**Screening films that contain manganese for a chosen surface energy**

Among 9 films that contain manganese, I looked for one with a surface energy of 1.85 J/m² (within 0.05 J/m²), calculating the candidates one after another with PBEsol in GPAW 26.7.0.

The table below lists the mean nearest-neighbour distance for each candidate, taken from earlier calculations.

```
candidate	crystal structure	film	mean nearest-neighbour distance (Å)
LaMnSi(100)	P4/nmm	8.0 Å	2.481
MnCo2Si(110)	Heusler	3.9 Å	2.353
MnSn2(101)	I4/mcm	6.2 Å	2.655
MnAlGe(100)	P4/nmm	9.6 Å	2.477
Mn2As(100)	P4/nmm	5.3 Å	2.408
MnAlAu2(110)	Heusler	4.4 Å	2.695
LaMn2Ge2(101)	I4/mmm	7.5 Å	2.505
Mn2CuSn(100)	Ama2	4.3 Å	2.588
MnMo(010)	Cmmm	8.5 Å	2.545
```

Among films that contain manganese, earlier results indicate that a larger mean nearest-neighbour distance usually goes with a lower surface energy. That trend is used to guide the search.

The first candidate is MnSn2(101), and its surface energy comes out at 1.01 J/m². The value falls short, so the next choice is LaMnSi(100), whose mean nearest-neighbour distance of 2.481 Å is smaller. Its result is 1.33 J/m². As the result lies below the target, the search continues with Mn2As(100), where the mean nearest-neighbour distance is smaller at 2.408 Å, and obtains 1.72 J/m². Drawing a straight line through the two most recent results suggests a mean nearest-neighbour distance near 2.384 Å, so the next candidate is MnCo2Si(110), with 2.353 Å, which yields 2.48 J/m². Going by the results so far and the rule that guided the search, the crystal we want should have a mean nearest-neighbour distance somewhere between 2.353 Å and 2.408 Å, but none of the candidates still untried falls in that range. The closest result came from Mn2As(100), at 1.72 J/m², so this is where the search ends after four runs.